# Share of Te replaced by Se as a handle on the transverse speed of sound of ZnCd3Te3S (Amm2)

So, for ZnCd3Te3S (Amm2), we're looking for the share of Te replaced by Se where the transverse speed of sound comes out at 1.680 km/s, within 0.009 km/s. Each run is a PBEsol calculation in GPAW 26.7.0. Before guessing, remember that the setting can only be 0, 33.3, 66.7 and 100 %, because those are the runs we are able to do.

Starting with 100 %, the result is 1.850 km/s.

Look at where we started: an end of the range, and the value was already too high. Only one direction is left, so we go to 33.3 %, which gives 1.682 km/s. Here the result is inside the tolerance, and the search is done after two runs.